For Al2GaInSbAs3 (P2_1), a minimum direct gap of 1.42 eV is wanted, within 0.01 eV. The pressure that gives it is found from GLLB-SC calculations in GPAW. The crystal structures were relaxed beforehand with PBEsol. This is a different method. Calculations can be carried out at 0, 1.5, 3, 4.5 and 6 GPa, and at no other settings.

A first run at 1.5 GPa gives 1.53 eV. Too high a value is obtained. One run does not show the direction. A second run is therefore made at 3 GPa, with 1.62 eV. The last two runs are joined by a straight line. It meets the target at about -0.3 GPa. At 0 GPa, the nearest setting, 1.42 eV is found. This lies within the tolerance of the target. The search is finished after three runs.